Using r2SCAN+D3(BJ) in GPAW, we calculate the electron affinity of 10 films with (110) faces one by one until a value of 2.91 eV, within 0.03 eV, is found. Prior to these calculations, the structures were relaxed with PBEsol. The following table lists the band gap of the candidates, taken from earlier calculations.

```
candidate      crystal structure                     film  band gap (eV)
AlP(110)             zinc blende                   15.5 Å           1.54
InAs(110)            zinc blende                    6.5 Å           0.63
HgTe(110)            zinc blende                   11.5 Å           0.72
Cd2SeS(110)                    –    9 Å, S at the surface           1.81
GaAgTe2(110)               I-42d                   11.1 Å           1.58
InN(110)             zinc blende                    7.1 Å           0.82
Li3Ag2I5(110)                  –  10 Å, Ag at the surface           2.27
SiC(110)             zinc blende          9.2 Å, H-capped           2.43
CdSe(110)                      –   9 Å, Se at the surface           1.79
GaSb(110)            zinc blende                   13.0 Å           0.67
```

Earlier results for films with (110) faces show that those with a larger band gap mostly have a smaller electron affinity. This guides the choice of candidates.

The calculation begins with InAs(110) and yields 4.48 eV. To lower the result, we select SiC(110), with a larger band gap of 2.43 eV. Its value is 2.89 eV. The value for SiC(110), 2.89 eV, meets the target of 2.91 eV after two runs.